Which of 12 crystals that contain selenium has a density of 3.84 g/cm³, within 0.10 g/cm³? The density is calculated for one candidate at a time with PBE in VASP 6.6.1. For each candidate the mean atomic mass is known beforehand:

```
candidate     structure  mean atomic mass (u)
In4PtSe            Cmmm                   122
SnSe               I4mm                    99
TiSeF2              P-1                    41
HfNbSe4           F-43m                    98
Cd4Se            P6/mmm                   106
Ge3Se5            Im-3m                    77
Tl2Se      antifluorite                   163
Mg3CdSe4          Pm-3m                    63
As2Se          I4_1/amd                    76
Sb2Se             Pn-3m                   107
CdTeSe3            R-3m                    95
SbSeBr3             R3m                    88
```

Among crystals that contain selenium, a higher mean atomic mass has mostly gone with a higher density in earlier results. The choice of candidates follows this rule.

1. Starting with Sb2Se, the result is 4.46 g/cm³.
2. The value is too high. CdTeSe3 is calculated next, because its mean atomic mass of 95 u is lower. The result is 5.53 g/cm³.
3. The value for CdTeSe3 runs against the expected trend, and mean atomic mass alone does not determine the outcome. To lower the result, Mg3CdSe4, with a lower mean atomic mass of 63 u, is calculated next: 4.75 g/cm³.
4. To lower the result, TiSeF2, with a lower mean atomic mass of 41 u, is calculated next: 3.81 g/cm³.

This meets the target of 3.84 g/cm³ within the tolerance, so the crystal is the one looked for.